The task is to find the biaxial strain in the (001) plane at which Pd4Mo (I4/m) has a volume per atom of 14.96 Å³, within 0.01 Å³, using MEAM calculations in LAMMPS 22 Jul 2025. Runs are possible at 0, +1, +2 and +3 %, and at no other settings.

The search opens at 0 %, with a result of 14.81 Å³.

It is well established that stretching a crystal usually gives it more volume. Given that the current value is too low, +2 % is the natural next choice, and it yields 14.96 Å³.

With that, the target of 14.96 Å³ is met within the tolerance after two runs.